# Maximum zone-centre phonon frequency without LO shift of crystals of three elements: search for a target value

The maximum zone-centre phonon frequency without LO shift was to come to 291.2 cm⁻¹, within 20.0 cm⁻¹, for one of 16 crystals of three elements. The candidates were calculated singly with PBE in VASP 6.6.1. The table below lists the known mean atomic mass of each candidate.

```
candidate                  mean atomic mass (u)
LaAlO3 (cubic perovskite)                 42.78
LuSbO4 (P2_12_12)                         60.12
NbMoN2 (P-3m1)                            54.22
Na3LiI4 (P-43m)                           72.94
Cs2SnCl6 (Fm-3m)                          66.36
Al2CoRu (Heusler)                         53.49
Ag2BrCl (P4/mmm)                          82.77
LiBiSe3 (R-3c)                            90.57
Li2CuSn (Heusler)                         49.03
Na5LiS6 (Amm2)                            26.19
Ag3AuCl4 (P-43m)                          82.80
LiIn2Ru (Heusler)                         84.41
MgZn2O3 (P-3m1)                           33.84
Nb3CN2 (P-6m2)                            53.12
Ga5Sb4As (Imm2)                           91.06
LiAgO (P4/mmm)                            43.60
```

The choice was guided by earlier results for crystals of three elements, in which a higher mean atomic mass mostly went with a lower maximum zone-centre phonon frequency without LO shift.

1. The first candidate was MgZn2O3, with a maximum zone-centre phonon frequency without LO shift of 542.1 cm⁻¹.
2. The result was too high. Next came Cs2SnCl6, with a higher mean atomic mass of 66.36 u, which gave 279.7 cm⁻¹.

Its result matched 291.2 cm⁻¹ within the tolerance, which made it the crystal looked for.